**Identification among crystals of space group Pmmm of a crystal with a given net spin moment per atom**

The question addressed here is which of 14 crystals of space group Pmmm reaches a net spin moment per atom of 0.30 μB, with a tolerance of 0.06 μB. It is answered by calculating the net spin moment per atom with r2SCAN in VASP, candidate by candidate. The following table lists the mean nearest-neighbour distance of the candidates, taken from previous calculations.

\begin{tabular}{lr}
\hline
candidate & mean nearest-neighbour distance (Å) \\
\hline
Nb3VO8 & 2.00 \\
TiTaO4 & 1.99 \\
Ti2TaVO8 & 1.97 \\
CoPdPtRu & 2.70 \\
Co2NiPt & 2.45 \\
MnCoPdPt & 2.66 \\
CoPdPtW & 2.69 \\
Ti2NbVO8 & 1.97 \\
CaMnO2 & 2.26 \\
Fe2NiPt & 2.51 \\
Ti2TaRuO8 & 1.97 \\
TaVO4 & 1.98 \\
HfTi2MoO8 & 1.99 \\
Fe2CoNi3Pt2 & 2.58 \\
\hline
\end{tabular}

The search is guided by earlier results for crystals of space group Pmmm: in these, a larger mean nearest-neighbour distance is mostly accompanied by a larger net spin moment per atom. For the first candidate, CoPdPtRu, the calculation yields 1.27 μB. That is too high, so the next candidate has a smaller mean nearest-neighbour distance: CaMnO2, at 2.26 Å. It gives 1.25 μB. With the value too high, Ti2TaVO8 is chosen next for its smaller mean nearest-neighbour distance of 1.97 Å. The calculation returns 0.16 μB. A linear estimate from the two most recent results places the target near a mean nearest-neighbour distance of 2.01 Å. The closest remaining candidate is Nb3VO8 (2.00 Å), which yields 0.27 μB. This is close enough to the target of 0.30 μB, and the search concludes with this crystal after four runs.